Target formation energy within crystals that contain germanium

Which of these 11 crystals that contain germanium has a formation energy of -2.2510 eV/atom, give or take 0.0700 eV/atom? We work through them one by one with revPBE runs in SIESTA 5.4.2.

Below is the volume per atom per candidate, as found in earlier calculations.

```
candidate      structure  volume per atom (Å³)
TiGeO4              Cmmm                10.560
Ni2PtRuSi2Ge2         P1                14.597
HfTiSi2Ge2          F222                16.544
SiGe3              P-4m2                23.987
TiNiSiGe          Pmn2_1                14.272
In2SiGeO7           C2/m                13.265
TiVGe4              F222                16.062
ZrTaGe2             R-3m                19.718
Co2Pt2Si3Ge           Pm                14.188
Nb2Ge3C5             R3m                13.602
PdPt3Si3Ge            Pm                16.006
```

Among crystals that contain germanium, a larger volume per atom mostly goes with a higher formation energy in earlier results. We use that to guide the choice.

Run 1 is Nb2Ge3C5, and the formation energy comes out as 0.4114 eV/atom.

Too high, so we chose TiGeO4, with a smaller volume per atom of 10.560 Å³. It gives -2.2167 eV/atom.

This is the crystal we were looking for, found after two runs.